This search targets a band gap of 0.23 eV (within 0.01 eV) for ZrHfTi2S8 (P3m1), varying the biaxial strain in the (0001) plane. All runs use optB88-vdW in CP2K. Runs can be performed at 0, +1.5, +3 and +4.5 %, but not at any intermediate setting.

Starting at 0 %, we obtain 0.27 eV. Starting from an extreme setting, the first result came out too high. This leaves the settings on one side only, and the next run, with +1.5 %, yields 0.26 eV.

The last step went the right way but not far enough, so we go on to +4.5 %, which gives 0.15 eV. Fitting a straight line to the last two runs gives about +2.3 %. Running at +3 %, the nearest setting, yields 0.23 eV. This meets the target: at +3 %, the result is 0.23 eV, after four runs.